Tuning the biaxial strain in the (110) plane to reach a chosen strain normal to the plane in BaTiO3 (P4mm)

The goal is a strain normal to the plane of -0.9 % for BaTiO3 (P4mm), within 0.1 %. We look for the biaxial strain in the (110) plane that gives it. The runs use MACE-MPA-0+D3(BJ) in MACE 0.3.16. The catch is that runs exist for -2, -1, +1 and +2 % and for nothing in between.

We start at -1 %. The result is 0.5 %. Right now we are too high. From physics, a crystal that is stretched in a plane usually gets thinner across it. So the next run should use +1 %. That run gives -0.5 %. Use the last two points for a linear estimate. That gives about +1.8 %. The available setting nearest to it is +2 %, with -0.9 %. This meets the target -0.9 % within the tolerance. No more runs are needed.